Locating a given degree of spin polarisation near the Fermi level among crystals of space group Cmmm

A search was made among 10 crystals of space group Cmmm for a degree of spin polarisation near the Fermi level of 13.5 %, within 2.0 %, with each candidate calculated in turn using optB88-vdW in SIESTA 5.4.2. Structural relaxation had been carried out separately, with PBE, prior to these calculations. The table below gives the known mean atomic mass of each candidate.

```
candidate  mean atomic mass (u)
RuOs                      145.6
CoRu                       80.0
MnFe7                      55.7
Mn2Ni2N                    48.3
Fe7Pt                      73.2
VBiSe2O2                   75.0
Fe7Co                      56.2
TiVO4                      27.1
MnRu                       78.0
FeRu                       78.5
```

Earlier work on crystals of space group Cmmm had shown a general tendency for a higher mean atomic mass to accompany a lower degree of spin polarisation near the Fermi level, and the search followed this tendency.

Starting with MnFe7, the calculation gave 45.3 %.

The value lay above the target, so the search moved to a higher mean atomic mass. For CoRu, with 80.0 u, the calculation gave 22.6 %.

To lower the result, a candidate with a higher mean atomic mass was selected, namely RuOs (145.6 u). It gave 9.3 %.

The search, which comprised three runs in total, did not produce the wanted crystal. Its guiding rule and the results obtained up to that point required a mean atomic mass from 80.0 u to 145.6 u, and no remaining candidate met this condition. The nearest result, 9.3 %, belonged to RuOs.